At which share of Ni replaced by Cu does the mean nearest-neighbour distance of AlNi (CsCl type) reach 2.524 Å, to within 0.003 Å? Calculations with MACE-MPA-0 in MACE answer the question. The available runs cover 0, 25, 50, 75 and 100 % and nothing in between.

Starting from 50 %, the calculation gives 2.531 Å. The result lies above the target, and one run cannot tell whether to raise or lower the setting. A second run at 75 % probes this and gives 2.550 Å. The value moved away from the target. We turn around and try 25 %, which gives 2.514 Å. The search ends without a match. The target, 2.524 Å, falls between the results for 25 % and 50 %, two adjacent settings, yet both miss it by more than the tolerance. The nearest result is 2.531 Å, from 50 %. Drawing a straight line between the two results puts the target at roughly 40 %.

All of the runs discussed above are gathered here in the order they were performed.

```
share replaced (%)  mean nearest-neighbour distance (Å)
50                                                2.531
75                                                2.550
25                                                2.514
```